Using TM in VASP 6.6.1, the band gap was computed candidate by candidate to find, among 8 crystals of space group P-43m, one at 4.8 eV within 0.1 eV.

For each candidate, the formation energy had been obtained in earlier calculations. These values are shown below.

```
candidate  formation energy (eV/atom)
Cu3AsSe4                      -0.0297
Ca4H3F5                       -2.7487
Cu3PSe4                       -0.0091
Zn3HgTe4                      -0.2677
TaCu3Se4                      -0.2020
ZnHg3Te4                      -0.1305
Ca4H7F                        -1.0362
ZnPb3Te4                      -0.0754
```

The selection relied on a trend observed earlier for crystals of space group P-43m: where the formation energy was higher, the band gap was mostly smaller.

We began with ZnPb3Te4, which gave 0.0 eV.

The result fell short of the target, so a candidate with a lower formation energy was calculated next. For Ca4H3F5, with -2.7487 eV/atom, the result was 4.8 eV.

The search among crystals ended here, as this candidate matched the target within the tolerance.